Out of 11 films with (100) faces, the goal is one with an ionisation energy of 7.6 eV, within 0.1 eV. Candidates are calculated one after another with PBE in VASP. Before these calculations, the structures had been relaxed with a different method, PBEsol. The band gap of every candidate is available from previous calculations, listed below.

| candidate | crystal structure | film | band gap (eV) |
|---|---|---|---|
| BaBiBrO2(100) | I4mm | 8.1 Å | 2.12 |
| Mg3H2Br2Cl2(100) | – | 7 Å, Br at the surface | 4.23 |
| NbAlO4(100) | C2/m | 11.6 Å | 3.36 |
| GePbSeS(100) | Pmn2_1 | 8.0 Å | 0.90 |
| Mg2Si2SeO5(100) | – | 12 Å, Se at the surface | 0.79 |
| SiGeO4(100) | Pmn2_1 | 8.3 Å | 1.17 |
| Sc2GeTe4(100) | I-4m2 | 5.8 Å | 0.69 |
| Mg2Si2SO5(100) | – | 12 Å, S at the surface | 2.55 |
| HgSO4(100) | Pmn2_1 | 16.4 Å | 1.54 |
| LiBeAs(100) | P4/nmm | 3.7 Å | 1.41 |
| CsRbO2(100) | Imm2 | 10.5 Å | 0.89 |

Earlier results for films with (100) faces show that those with a larger band gap mostly have a higher ionisation energy. That is a useful guide when choosing the next candidate.

The calculation for SiGeO4(100), the first candidate, gives 6.9 eV.

Too low. A larger band gap should help, so LiBeAs(100) is next, with a band gap of 1.41 eV, and it gives 3.9 eV.

The result for LiBeAs(100) moved away from the target. The band gap is a guide here, not the whole story. To bring the value up, the next candidate needs a larger band gap. That is NbAlO4(100), with 3.36 eV, which gives 7.7 eV.

So this crystal is the one, found after three runs.